At which share of Ti replaced by Si does the mean nearest-neighbour distance of TiO2 (P4_2/mnm) come to 1.8387 Å, within 0.0020 Å? This is answered with calculations using rigid-ion Morse in LAMMPS 22 Jul 2025. The choice is limited to 0, 25, 50, 75 and 100 %, because runs were possible only at these settings.

A first run at 100 % results in 1.8118 Å. With the first run at the limit of the range and its value too low, only the settings on the far side were left to try. 50 % came next and gave 1.8386 Å. The result lies close enough to 1.8387 Å to count as a match, and the search stopped here.